For Na3LiS4 (P-3m1), we looked for the biaxial strain in the (0001) plane at which the mean nearest-neighbour distance was 2.4684 Å, give or take 0.0020 Å. We ran SevenNet-l3i5+D3(BJ) in SevenNet 0.13.0 at one setting after another. We could only run calculations at -2.4, -1.2, 0, +1.2 and +2.4 %, so we limited the search to these settings.

As a starting point we chose 0 %. The result was 2.4785 Å.

At this point the value was too high. We knew that stretching a crystal usually moves its atoms apart, so we chose −2.4 % as the next setting, on the side that this pointed to. It gave 2.4592 Å.

From the last two points, a straight line gave about −1.3 % for the target. The nearest available setting was −1.2 %. It gave 2.4685 Å.

The value lay within the tolerance, and the search was complete after three runs.